# Finding the strain along [0001] under uniaxial stress that gives Ti2SnC (P6_3/mmc) a target mean nearest-neighbour distance

At which strain along [0001] under uniaxial stress does the mean nearest-neighbour distance of Ti2SnC (P6_3/mmc) come to 2.3352 Å, within 0.0010 Å? Calculations with PBEsol in the unnamed code answer the question. Runs exist only at the following settings: -2, -1, 0, +1 and +2 %.

A first run at 0 % returns 2.3248 Å. The value so far is too low. Since stretching a crystal usually moves its atoms apart, the search moves to +1 %, which gives 2.3299 Å.

Drawing a straight line through the last two results, we expect the target at about +2.0 %. The run at +2 %, the nearest option, yields 2.3351 Å. That matches the target of 2.3352 Å within the tolerance, and the search ends after three runs.